# Search over strain along the line at right angles to a shortest lattice vector under uniaxial stress for a given electron affinity in InS (single layer)

Calculations with r2SCAN in the unnamed plane-wave code serve to determine the strain along the line at right angles to a shortest lattice vector under uniaxial stress at which InS (single layer) reaches an electron affinity of 4.478 eV, within 0.007 eV. The accessible settings are limited to 0, +0.8, +1.6 and +3.2 %, and no intermediate values can be run.

At 0 %, the first run gives 4.410 eV. Because the opening run used the extreme setting and fell short of the target, the remaining options all lie on one side of it. Next in line is +0.8 %, with a result of 4.441 eV. From a linear estimate through the last two runs, the target lies near +1.75 %. The run at +1.6 %, the closest available, gives 4.478 eV. The search is complete, since this value is within the tolerance.